Sought: the share of In replaced by Al at which the Poisson's ratio of ScIn3O6 (R3) reaches 0.2945, within 0.0090. This is answered by calculations with PBEsol in the unnamed plane-wave code. Runs are restricted to the settings 0, 33.3, 66.7 and 100 %.

A first run at 33.3 % gives 0.3166.
The value is too high, and the direction to go is not yet clear. A second run at 100 % gives 0.2683.
The last two runs, joined by a straight line, point to about 64 %. At 66.7 %, the nearest available, 0.2693 is obtained.
No available setting satisfies the tolerance. 33.3 % and 66.7 % are neighbours whose results enclose 0.2945, but neither is close enough. 33.3 % is the closest, with 0.3166. Linear interpolation between them gives about 49 %.

A summary of every run is given below, in the order of execution.

```
share replaced (%)	Poisson's ratio
33.3	0.3166
100	0.2683
66.7	0.2693
```